At what biaxial strain in the (001) plane does the density of MnGa4 (Im-3m) reach 6.091 g/cm³, within 0.010 g/cm³? Calculations with PET-OMat-S in UPET were used to find out. Bear in mind that we can only look at 0, +1.2, +2.4 and +3.6 %, since those are the settings for which runs can be done here.

The search begins at 0 %, which gives 6.277 g/cm³.

The value so far is too high. Since stretching a crystal usually lowers its density, the next setting to try is +2.4 %, which gives 6.097 g/cm³.

That meets the target within the tolerance, which ends the search after two runs.